Band gap across crystals that contain lithium: locating a wanted value

This search goes through 13 crystals that contain lithium to find one whose band gap is 1.14 eV, within 0.20 eV. Candidates are run one at a time with LDA in GPAW. We did not relax the structures with the same method: that step was done with PBEsol. The following table gives the known mean atomic mass of each candidate.

| candidate | structure | mean atomic mass (u) |
|---|---|---|
| Li2CuBi | Heusler | 71.60 |
| LiSiBS4 | I-4 | 24.87 |
| Li2PbAsP | P4mm | 65.40 |
| LiAuO2 | C2/c | 58.98 |
| CaLiTl2 | F-43m | 113.94 |
| LiO | C2/m | 11.47 |
| CsLiNb2O6 | R32 | 42.17 |
| LiSbO2 | C2/c | 40.17 |
| Li2SiO3 | Cmc2_1 | 14.99 |
| CaLiIn2 | F-43m | 69.16 |
| Li2ICl | P3m1 | 44.06 |
| Li8Te3O | Pm-3m | 37.86 |
| LiBO2 | P2_1/c | 12.44 |

Among crystals that contain lithium, a higher mean atomic mass has mostly gone with a smaller band gap in earlier results, and the search uses this to choose the next candidate.

First up is CaLiTl2, with a result of 0.00 eV.

The target lies above this result, so the search continues with Li2CuBi, which has a lower mean atomic mass of 71.60 u. It yields 0.00 eV.

That is too low, so the next candidate has a lower mean atomic mass: LiAuO2, with 58.98 u. It gives 1.19 eV.

That settles it after three runs: this crystal is the one we were looking for.